Question: at which biaxial strain in the (0001) plane does the density of Zr2PtS6 (P-31m) reach 4.869 g/cm³, within 0.009 g/cm³? Calculations with vdW-DF3-opt1 in Quantum ESPRESSO answer it. Calculations can be done at -1, 0, +1 and +2 % and at no other settings.

At 0 %, the first run gives 4.925 g/cm³. The value so far is too high. Since stretching a crystal usually lowers its density, the next run uses +2 %, which gives 4.807 g/cm³. The linear estimate from the last two runs is about +0.9 %, so the next run is at +1 %, the nearest setting: 4.865 g/cm³. The target, 4.869 g/cm³, is reached within tolerance, so the search ends here after three runs.